We are given 11 crystals that contain rhodium and wish to find one whose mean nearest-neighbour distance lies within 0.007 Å of 2.513 Å. The mean nearest-neighbour distance is computed for a single candidate at a time, with PET-OMat-S in UPET. The mean atomic mass of each candidate is already known and is given in the table below.

```
candidate             mean atomic mass (u)
Co2RhIr (Cm)                         103.2
Al5NiRh2 (Pmm2)                       49.9
RhRu2 (Cmcm)                         101.7
MnCoRhGe (F-43m)                      72.4
MnRhBiAs (P3m1)                      110.4
AlCuRh (Pmmm)                         64.5
Sr3Rh2S7 (I4/mmm)                     57.8
NbCuRhRu (P4mm)                       90.1
RhAs2 (P2_1/c)                        84.3
Al6Co2NiPtRh2 (Imm2)                  61.6
K2NaRhF6 (Fm-3m)                      31.8
```

Earlier results for crystals that contain rhodium show that those with a higher mean atomic mass mostly have a larger mean nearest-neighbour distance. We use this to guide the choice.

Starting with Sr3Rh2S7, the calculation gives 2.559 Å. That is too high, so we turn to a crystal with a lower mean atomic mass: Al5NiRh2, whose mean atomic mass is 49.9 u. It gives 2.515 Å. This crystal is therefore the one we wanted, found after two runs.